Sought: the share of Zr replaced by Sn that gives Zr2Si2SO7 (Cm) an effective electron mass of 1.91 mₑ ± 0.08 mₑ. Method: PBE. Program: VASP 6.6.1. Calculations are available only at 0, 25, 50, 75 and 100 %.

An initial calculation at 75 % gives 0.39 mₑ. Too low, and with a single point the direction is undetermined. A second run at 50 % yields 0.54 mₑ. Right direction, insufficient step. Continuing to 0 % gives 1.95 mₑ. This is within the tolerance of the target, and the search ends. An interpolated estimate of the setting for exactly 1.91 mₑ is 1.4 %.

The following table lists all runs, ordered by time of execution.

| share replaced (%) | electron mass (mₑ) |
|---|---|
| 75 | 0.39 |
| 50 | 0.54 |
| 0 | 1.95 |